**Matching a target longitudinal speed of sound within crystals that contain silicon**

Which of 12 crystals that contain silicon has a longitudinal speed of sound of 8.549 km/s, within 0.100 km/s? Longitudinal speed of sound is calculated one candidate at a time with PBE in the unnamed plane-wave code. The table gives the volume per atom of each candidate, taken from earlier calculations.

| candidate | structure | volume per atom (Å³) |
|---|---|---|
| TiSi2GeN4O2 | P1 | 13.82 |
| Li2MgSiS4 | Pmn2_1 | 20.50 |
| SiO2 | P3_121 | 13.38 |
| SiO2 | P4_2/mnm | 8.05 |
| Si3SnO8 | P2/m | 9.09 |
| Nb3Si | Pm-3n | 16.70 |
| NiSi | Pmmn | 11.70 |
| Cr3Si | Pm-3n | 11.49 |
| Mg2SiGeO6 | R3 | 9.57 |
| CrCo2Si | Heusler | 11.18 |
| Si14Ge4SnC | P1 | 20.33 |
| MgAu2SiS4 | Pmn2_1 | 23.39 |

For crystals that contain silicon, earlier results link a larger volume per atom mostly to a lower longitudinal speed of sound, which guides the next choice.

Run 1 is Nb3Si, with longitudinal speed of sound at 6.168 km/s.

That is too low, so the next candidate has a smaller volume per atom: Cr3Si, with 11.49 Å³. It gives 8.264 km/s.

By a straight line through the last two points, the target lies near 10.78 Å³ in volume per atom. CrCo2Si (11.18 Å³) is nearest and gives 6.937 km/s.

Against the rule of thumb, CrCo2Si lies further from the target. Volume per atom is not the whole story. Continuing. We need a smaller volume per atom and take SiO2 (P4_2/mnm), with 8.05 Å³. It returns 11.359 km/s.

The last two results, joined by a straight line, reach the target at a volume per atom of approximately 10.04 Å³. The next candidate is therefore Mg2SiGeO6 (9.57 Å³), giving 8.565 km/s.

This crystal meets the target of 8.549 km/s within tolerance. Search ends.